For Hg2SeS (P3m1), the question was at which biaxial strain in the (0001) plane its density would equal 7.617 g/cm³, within 0.020 g/cm³. It was answered with r2SCAN calculations run in VASP 6.6.1. No runs were possible at settings other than -3.6, -2.4, -1.2 and 0 %.

The starting point was −3.6 %, where the value came out as 7.926 g/cm³.

The last value was too high. The next setting, −1.2 %, was taken from the side indicated by the fact that stretching a crystal usually lowers its density, and the run gave 7.719 g/cm³.

The straight line through the two latest points met the target at about 0.0 %. At 0 %, the nearest available setting, the result was 7.619 g/cm³.

The result matched the target of 7.617 g/cm³ within the tolerance, and no further runs were made.